Tuning the volume per atom of GaCu6Sb (Pmm2) by varying the pressure

Using LDA in CP2K, we searched for the pressure at which GaCu6Sb (Pmm2) has a volume per atom of 12.502 Å³, within 0.050 Å³. Only 0, 5, 10 and 15 GPa are available as settings for the runs.

At 0 GPa, the result is 12.882 Å³.

The current result is too high. Because pressure lowers the volume per atom, the search moved to 10 GPa, which gave 12.127 Å³.

A straight line through the last two runs reaches the target at about 5.0 GPa. The nearest available setting is 5 GPa, which gives 12.470 Å³.

The result is close enough to 12.502 Å³, so no further runs were needed.